For Cs2TiBr3Cl3 (R3m), the lattice parameter c depends on pressure. The aim is a value of 17.4158 Å, within 0.0600 Å. The calculations are done with PBEsol in the unnamed plane-wave code. The settings at which a calculation may be performed are restricted to 0, 1.5, 3 and 4.5 GPa.

The first result is 18.0172 Å. It comes from the run at 0 GPa. So far the result was too high. It is known that pressure usually shortens the lattice parameters. That pointed to 3 GPa as the next setting. The run gave 17.0961 Å. A linear estimate puts the target near 2.0 GPa. The nearest setting available is 1.5 GPa. There the result is 17.4404 Å. The target is met within the tolerance. That ends the search after three runs.